This protocol describes a search for the strain along [001] under uniaxial stress at which the mean nearest-neighbour distance of SrC2 (I4/mmm) equals 1.7917 Å within 0.0020 Å. All runs use PBE in VASP. The runs can only be carried out at the following settings: 0, +1, +2 and +3 %.

The first run, at 0 %, gives 1.7669 Å.

Known from physics: stretching a crystal usually moves its atoms apart. With the current value too low, the search moves to +2 % and obtains 1.7905 Å. The target is reached within the tolerance after two runs, and the search is complete.